The search covers 12 films that contain tungsten. Its aim is a density of states near the Fermi level of 0.89 states/eV per atom, within 0.02 states/eV per atom. Each step is one calculation with r2SCAN in VASP 6.6.1. The mean nearest-neighbour distance of every candidate is known from earlier calculations. It is listed below.

| candidate | crystal structure | film | mean nearest-neighbour distance (Å) |
|---|---|---|---|
| NbAl6W(010) | C2/m | 7.7 Å | 2.6421 |
| W3MoSi8(010) | Cmmm | 7.8 Å | 2.5229 |
| WSiC2(11-20) | R3m | 4.6 Å | 1.8662 |
| TiWO4(100) | Pmn2_1 | 8.5 Å | 1.8837 |
| AuW(110) | CsCl type | 18.1 Å | 2.7489 |
| VWSi2Ge2(110) | P4/mmm | 6.8 Å | 2.5284 |
| WMoN2(11-20) | P-6m2 | 5.7 Å | 2.0884 |
| W2MoSi4Ge2(010) | C2/m | 9.1 Å | 2.5449 |
| Ta2WMo2(010) | Fmmm | 6.9 Å | 2.7214 |
| Ti2NbWO8(001) | Immm | 10.2 Å | 1.9199 |
| W6Mo(110) | C2/m | 8.7 Å | 2.6274 |
| RuWO4(100) | Cmmm | 6.8 Å | 1.8957 |

Among films that contain tungsten, a larger mean nearest-neighbour distance mostly goes with a higher density of states near the Fermi level. This rule comes from earlier results. It is used to pick the next candidate.

The first candidate is TiWO4(100). Its density of states near the Fermi level comes out as 0.34 states/eV per atom. The target is higher. Hence Ta2WMo2(010) is tried, whose mean nearest-neighbour distance is larger at 2.7214 Å. Its value is 0.94 states/eV per atom. The linear estimate from the last two results is a mean nearest-neighbour distance of roughly 2.6516 Å. NbAl6W(010), with 2.6421 Å, is the closest of those left, and its result is 0.41 states/eV per atom. No match was found. For the wanted crystal, the mean nearest-neighbour distance should lie between 2.6421 Å and 2.7214 Å. This follows from the results so far and from the rule that guided the search. No candidate left untried falls between these values. The result nearest to this range was that of Ta2WMo2(010), at 0.94 states/eV per atom.